Calculations with AM05 in SIESTA were used to find the pressure at which Cu3Ag3Sn2 (Pmm2) attains a lattice parameter c of 4.964 Å, within 0.007 Å. Only the values 0, 2.5, 5 and 10 GPa can be sampled in the calculations.

The first run, at 0 GPa, gave 5.001 Å.

Because pressure usually shortens the lattice parameters, a value that is too high indicates on which side the next setting should lie. Accordingly, 5 GPa was tried, with a result of 4.927 Å.

A straight line through the last two runs reaches the target at about 2.5 GPa. The nearest available setting, 2.5 GPa, gave 4.964 Å.

The target of 4.964 Å was thus met within the tolerance, and no further runs were made.